The task is to find, among 11 crystals of space group R-3m, one whose volume per atom equals 25.6 Å³ within 0.6 Å³. Calculations with PBE in VASP are done one candidate at a time. For every candidate, the mean atomic mass is already known. The table lists it.

```
candidate	mean atomic mass (u)
TiNb2C	61.42
SrSm	118.99
GeSn3Bi4O14	67.67
TiAlC2	24.72
TiZn	56.62
CaPbS2	77.85
Co10As4P	61.33
Ti5C2N3	30.54
LiTiS2	29.73
Ca2Hg3Ge	125.76
Sc6AlN7	28.20
```

The choice is guided by a trend. For crystals of space group R-3m, those with a higher mean atomic mass mostly show a larger volume per atom.

First, LiTiS2 is calculated. Its volume per atom is 16.0 Å³.

This is too low. The next candidate should have a higher mean atomic mass. We take Co10As4P, with a mean atomic mass of 61.33 u. It gives 12.7 Å³.

Contrary to the guide, Co10As4P took us further from the target. Evidently the mean atomic mass does not decide everything. We go on. To raise the result, we choose a crystal with a higher mean atomic mass, Ca2Hg3Ge at 125.76 u, which gives 25.3 Å³.

This is the crystal we were looking for.